Tuning the lattice parameter c of ScAl2BiO6 (I-42m) by varying the pressure

The question was at which pressure ScAl2BiO6 (I-42m) would have a lattice parameter c of 7.428 Å, to within 0.003 Å. Calculations with PBEsol in VASP were used to answer it. For this question, the available settings were 0, 2, 4 and 8 GPa, and each run used one of these values.

I started at 0 GPa, which gave 7.440 Å. At this point the value was too high. From physics, pressure usually shortens the lattice parameters. Following this, 4 GPa was run next and gave 7.415 Å. The last two runs, joined by a straight line, pointed to about 1.9 GPa. Since the nearest available setting was 2 GPa, the run was made there. It gave 7.427 Å. This met the target of 7.428 Å within the tolerance, so the search was complete.

The runs were recorded in the table below in the same order as they were made.

\begin{tabular}{lr}
\hline
pressure (GPa) & c (Å) \\
\hline
0 & 7.440 \\
4 & 7.415 \\
2 & 7.427 \\
\hline
\end{tabular}